The aim is to find, among 11 crystals of space group I4/mmm, a crystal whose maximum zone-centre phonon frequency without LO shift equals 119.0 cm⁻¹ to within 20.0 cm⁻¹. Candidates are evaluated successively by PET-MAD-S 1.6 calculations with UPET.

Previously calculated values of the mean nearest-neighbour distance are available for all candidates and are reported in the table that follows.

| candidate | mean nearest-neighbour distance (Å) |
|---|---|
| W2Mo | 2.738 |
| SrNi2As2 | 2.528 |
| Li4AgCl5 | 2.532 |
| GaPb4 | 3.322 |
| HfTi2CN2 | 2.128 |
| VSi2 | 2.541 |
| Li3ScCl4F2 | 2.166 |
| Bi2SO2 | 2.488 |
| Al3W | 2.685 |
| Na3ScCl4F2 | 2.342 |
| K3ScCl4F2 | 2.449 |

For crystals of space group I4/mmm, prior data suggest that the mean nearest-neighbour distance and the maximum zone-centre phonon frequency without LO shift move in opposite directions: a larger mean nearest-neighbour distance mostly coincides with a lower maximum zone-centre phonon frequency without LO shift. This relation is used to guide the search.

We begin with Al3W, for which the maximum zone-centre phonon frequency without LO shift comes out as 390.2 cm⁻¹. The result being too high, the search proceeds to GaPb4, whose mean nearest-neighbour distance of 3.322 Å is larger. It returns 107.8 cm⁻¹. Its result meets the target of 119.0 cm⁻¹, so this is the crystal that was looked for.